Reaching a chosen minimum direct gap in LiBS2 (R3m) by adjusting pressure

Our aim is to tune the pressure until the minimum direct gap of LiBS2 (R3m) equals 2.96 eV within 0.02 eV, with every step computed using PBE0@PBE in GPAW 26.7.0. It should be kept in mind that the geometries come from a prior relaxation with PBE. For this question we are restricted to runs at 0, 2, 4, 6 and 8 GPa.

At 0 GPa, the initial run gives a value of 2.86 eV. With the first setting at the end of the range giving a value that is too low, there is only one direction left in which to look. The search therefore continues with 4 GPa, which yields 3.06 eV.

A straight line through the last two runs reaches the target at about 2.0 GPa. The nearest available setting is 2 GPa, and there the result is 2.96 eV. That is within the tolerance around the target of 2.96 eV, which brings the search to an end.

For reference, every run discussed so far is collected in the following table, in the order in which it was carried out.

```
pressure (GPa)  minimum direct gap (eV)
0                                  2.86
4                                  3.06
2                                  2.96
```